## Strain along [11-20] under uniaxial stress as a control on the minimum direct gap of Mg2Zn3SeS4 (R3m)

At which strain along [11-20] under uniaxial stress would the minimum direct gap of Mg2Zn3SeS4 (R3m) come to 1.634 eV, within 0.009 eV? We answered this with PBE runs in Quantum ESPRESSO. The available runs covered 0, +1.5, +3 and +4.5 % and no other settings.

The search began at 0 %, with a result of 1.758 eV. Because the first run, at an extreme setting, already gave a value that was too high, the search could only move in one direction. +3 % came next and gave 1.639 eV. It was within the tolerance, so the search stopped there.